# Locating a wanted band gap among crystals that contain oxygen

For 11 crystals that contain oxygen I look for a band gap of 0.84 eV, allowing 0.10 eV. The band gap is calculated in VASP with PBEsol, one candidate after another.

For each candidate, the table gives its formation energy from earlier calculations.

```
candidate   structure  formation energy (eV/atom)
CaMgO2           Pmmn                      -2.863
YAgSeO         I4_1md                      -1.509
Sc2Zn2CdO6        R3m                      -2.297
LiBTeO           Pmm2                      -0.732
La4SeSO4         C2/m                      -3.207
AgPt2AsO4        Immm                      -0.240
Na2TeO3          P321                      -1.487
Ba2AgClO2        R-3m                      -2.108
BaHfGe2O7        Imma                      -2.381
Ca8Bi3AsO2       Amm2                      -1.622
LaTaGe2O6      P4/mmm                      -1.581
```

I choose candidates with the help of earlier results for crystals that contain oxygen: in these, the formation energy and the band gap mostly move in opposite directions, so a higher formation energy points to a smaller band gap.

LaTaGe2O6 comes first and gives 0.00 eV. Since the result lies below the target, I choose a candidate with a lower formation energy. It is Ba2AgClO2 (-2.108 eV/atom), and the result is 2.71 eV. A straight line through the last two results puts the target at a formation energy of about -1.744 eV/atom. Of the candidates left, Ca8Bi3AsO2 comes nearest with -1.622 eV/atom, and it gives 0.88 eV. The search is complete after three runs, since this is the crystal sought.